Of 17 crystals that contain zinc, which reaches a band gap of 6.084 eV, within 0.100 eV? Calculations with PBE0@PBE in GPAW 26.7.0 answer this, one candidate at a time. The crystal structures had been relaxed with PBE before these calculations.

Each candidate is listed with its known mean atomic mass:

| candidate | mean atomic mass (u) |
|---|---|
| ZnSiN2 (Pna2_1) | 30.37 |
| Ba5Sr3Zn4S12 (Pm) | 66.49 |
| Li2ZnSiGeO6 (P2) | 25.09 |
| Zn3SiO5 (P4/nmm) | 33.80 |
| Zn3CdTe2S2 (Cmm2) | 78.48 |
| ZnCdSeS (I2_12_12_1) | 72.21 |
| MgZn7S8 (P3m1) | 46.15 |
| K4ZnAs2 (R-3m) | 53.09 |
| ZnCd2Te3 (I-4m2) | 112.17 |
| ZnIn4CdO8 (F-43m) | 54.65 |
| Zn2As2O7 (C2/m) | 35.69 |
| La2ZnP2Te (P-6m2) | 88.79 |
| SrZnPF (P4/nmm) | 50.74 |
| Zn3CdSeS3 (Cm) | 60.46 |
| MgZnCd2Te4 (Cm) | 103.11 |
| MgZnCdTe3 (P3m1) | 97.48 |
| Zn2CdO3 (Imm2) | 48.53 |

The choice is guided by earlier results for crystals that contain zinc: a higher mean atomic mass usually comes with a smaller band gap. The first candidate is Ba5Sr3Zn4S12, with a band gap of 3.888 eV. The value lies below the target, so ZnSiN2 is chosen for its lower mean atomic mass, 30.37 u. It yields 5.368 eV. The result lies below the target, so Li2ZnSiGeO6 is tried next, as its mean atomic mass is lower (25.09 u). It gives 6.071 eV. This meets the target within the tolerance, so the search ends here with this crystal.